We search for the share of P replaced by As that brings the band gap of MgGeP2 (I-42d) to 1.502 eV. The tolerance is 0.050 eV. All runs use PBE in VASP 6.6.1. The runs are limited to 0, 25, 50, 75 and 100 %.

The search begins with a run at 25 %, which gives 1.306 eV.
The value is below the target. The direction is not yet known, so a second run follows at 0 %. It gives 1.481 eV.
The tolerance is met, so the search ends. It took two runs in total.